This study searches 10 films that contain boron for a net spin moment per atom of 0.652 μB within 0.040 μB. Each candidate is evaluated in turn with PBEsol as implemented in VASP 6.6.1.

The table below gives the mean nearest-neighbour distance of each candidate, taken from previous calculations.

| candidate | crystal structure | film | mean nearest-neighbour distance (Å) |
|---|---|---|---|
| Fe2B(101) | I4/mcm | 6.4 Å | 2.049 |
| Ga2Fe3B10(010) | – | 8 Å, Ga at the surface | 1.828 |
| FeCo2NiB4(010) | – | 8 Å, Ni at the surface | 1.906 |
| FeNiB(010) | Ima2 | 10.0 Å | 2.042 |
| MnFe3B4(001) | – | 8 Å, Mn at the surface | 1.916 |
| Cr3W2B10(11-20) | – | 7 Å, W at the surface | 1.863 |
| FeB4(001) | Pnnm | 9.0 Å | 1.736 |
| Co2B(101) | – | 8 Å, B at the surface | 2.046 |
| CrB(001) | – | 9 Å, Cr at the surface | 1.934 |
| FeCoB(110) | Fmmm | 7.1 Å | 2.024 |

Previous results for films that contain boron reveal a positive correlation: those with a larger mean nearest-neighbour distance mostly exhibit a larger net spin moment per atom. This informs the order of evaluation.

1. We begin with Ga2Fe3B10(010), for which the net spin moment per atom is 0.094 μB.
2. The result is below the target, so CrB(001), with a larger mean nearest-neighbour distance of 1.934 Å, is calculated next and gives 0.189 μB.
3. With the value too low, a larger mean nearest-neighbour distance is sought, and Co2B(101) (2.046 Å) is selected. It returns 0.664 μB.

This crystal therefore meets the criterion of 0.652 μB, and the search concludes after three runs.